**Finding the biaxial strain in the (0001) plane that gives Ti3NiS6 (R-3) a chosen density**

Our target is a density of 3.996 g/cm³ for Ti3NiS6 (R-3), with a tolerance of 0.007 g/cm³. The setting we vary is the biaxial strain in the (0001) plane, and each run uses AM05 in SIESTA. Calculations are available only at the following settings: -0.8, 0, +0.8 and +1.6 %.

At +1.6 %, the first calculation gives 3.950 g/cm³. The next run uses 0 %. It was chosen because the value so far is too low and because stretching a crystal usually lowers its density. The result is 4.040 g/cm³.

A straight line through the last two runs reaches the target at about +0.78 %. The nearest setting available is +0.8 %, which gives 3.994 g/cm³. With that, the target is reached within the tolerance and the workflow stops.